Sought is the biaxial strain in the (100) plane at which AlBN2 (Cm) has a minimum direct gap of 3.31 eV, within 0.03 eV. Calculations with PBEsol in VASP 6.6.1 are used. Only -1.6, -0.8, 0, +0.8 and +1.6 % are supported as settings for new runs.

At 0 %, a value of 3.43 eV is obtained.
This is too high, and the direction is not yet known, so a second run is made at -1.6 %. It gives 3.71 eV.
A linear estimate from the last two runs puts the target near +0.69 %. At +0.8 %, the closest setting available, 3.30 eV is obtained.
The target of 3.31 eV is thus met within the tolerance, and the search is concluded after three runs.